Search over biaxial strain in the (001) plane for a target band gap in ZrHf2S6 (C2/m)

The aim is to find the biaxial strain in the (001) plane at which the band gap of ZrHf2S6 (C2/m) reaches 0.70 eV, within 0.01 eV. This is determined by calculations with PBE+D3(BJ) in GPAW. Calculations are available only at -1, -0.5, 0, +0.5 and +1 %.

The search was started at 0 %, where a value of 0.76 eV was obtained.

As the result lies above the target and the trend is not yet known, a second point was calculated at +0.5 %, with the result 0.78 eV.

From a straight line through the last two points, the target is expected at approximately -1.50 %, so the nearest available setting, -1 %, was used next, giving 0.70 eV.

With this result inside the tolerance, the search was concluded after three runs.